Data on ScAlN2 (P4/mmm): density versus share of Al replaced by Ga

This section follows a search for the share of Al replaced by Ga that brings the density of ScAlN2 (P4/mmm) to 4.94 g/cm³, with a tolerance of 0.07 g/cm³, based on MACE-MPA-0 runs in MACE. Runs are available at 0, 33.3, 66.7 and 100 % and at no other settings, which means the setting in question can only be one of these.

The search begins at 0 %, where the result is 4.05 g/cm³. The first run sat at one end of the available settings, and its value came out too low. That left settings on one side only, so the search moved to 33.3 %, which gave 4.54 g/cm³.

A straight line through the last two runs reaches the target at about 60 %, so the nearest available setting, 66.7 %, is taken next and gives 4.97 g/cm³. That is close enough to 4.94 g/cm³ to fall within the tolerance, and no further runs were needed.